For CsCl (rock salt), we search for the pressure that gives a mean nearest-neighbour distance of 3.38 Å, within 0.01 Å, using r2SCAN as implemented in VASP. We compute this quantity only at 0, 1, 2, 3 and 4 GPa.

Starting at 0 GPa, we obtain a value of 3.50 Å.

Because pressure usually brings the atoms closer together and the present value is too high, we choose 2 GPa as the next setting. It gives 3.38 Å.

With this value inside the tolerance around the target of 3.38 Å, the search concludes.